Finding the biaxial strain in the (001) plane at which ZrHfO4 (I4_1/a) reaches a target density

The goal is a density of 8.48 g/cm³ for ZrHfO4 (I4_1/a), within 0.01 g/cm³, by adjusting the biaxial strain in the (001) plane. The runs below were done with PBEsol in SIESTA. Runs can be set up at -1, -0.5, 0, +0.5 and +1 %, but not at any setting other than these.

At −0.5 % the result is 8.44 g/cm³.

Here it helps to recall that stretching a crystal usually lowers its density. The value is currently too low, so the next run uses −1 % and gives 8.51 g/cm³. No setting hits the target. The target of 8.48 g/cm³ lies between the results for −1 % and −0.5 %, which are neighbouring settings, but neither result is within tolerance. The closest is −1 %, with 8.51 g/cm³. A straight line between the two results reaches the target at about −0.79 %.